Which pressure brings the Fermi velocity of RuMo (WC type) to 5.39 ×10⁵ m/s, within 0.01 ×10⁵ m/s? Calculations with r2SCAN in the unnamed code can answer this. It should be said that the calculations are restricted to 0, 2.5, 5 and 7.5 GPa.

At 7.5 GPa, the calculation gives 5.44 ×10⁵ m/s. With the first run at the end of the available range giving a value that is too high, all remaining settings lie on one side of it. Of these, 2.5 GPa is tried next and gives 5.34 ×10⁵ m/s.

Linearly, the target would be reached at about 5.0 GPa. The nearest setting available is 5 GPa, and it yields 5.39 ×10⁵ m/s. The result is within the tolerance, which ends the search after three runs.

Below is a summary of every run mentioned above, listed in the order in which it was made.

```
pressure (GPa)  mean Fermi velocity (×10⁵ m/s)
7.5                                       5.44
2.5                                       5.34
5                                         5.39
```